Using PBEsol in Quantum ESPRESSO 7.5, we search for the pressure that gives LiNbO3 (R-3c) a band gap of 2.55 eV, within a tolerance of 0.01 eV. In this set of calculations, runs are possible at 0, 4, 8, 12 and 16 GPa and nowhere in between.

Starting at 4 GPa, we obtain 2.63 eV. That is too high, and one run cannot tell us which way to go, so we try 8 GPa next. It gives 2.67 eV. A straight line through the last two runs reaches the target at about -4.0 GPa. The nearest available setting is 0 GPa, and it gives 2.55 eV. This is within the tolerance, and no further runs are needed.

For reference, every run from this section is collected in the following table, from first to last.

```
pressure (GPa),band gap (eV)
4,2.63
8,2.67
0,2.55
```